Target density for HfTiO4 (P-4m2): search over pressure

For HfTiO4 (P-4m2), the pressure giving a density of 7.9 g/cm³ within 0.1 g/cm³ is located by calculations with PBE in VASP. Calculations are available only at the following settings: 0, 5, 10 and 20 GPa.

A first calculation at 0 GPa gives 7.5 g/cm³.

It is known that pressure raises the density. As the value was too low, the search moved to 10 GPa, and the result was 7.9 g/cm³. This lies within the tolerance of the target value, and the search ends here.